This search looks for the pressure that gives AlP (zinc blende) a mean nearest-neighbour distance of 2.3761 Å, with a tolerance of 0.0020 Å. All runs use GFN1-xTB in tblite. Runs are available only at 0, 1.5, 3 and 4.5 GPa.

Starting at 0 GPa gives a value of 2.4082 Å. So far the value was too high. The next setting, 3 GPa, lies on the side indicated by the fact that pressure usually brings the atoms closer together. Its result was 2.3768 Å. The target of 2.3761 Å is met within the tolerance, and the search is complete.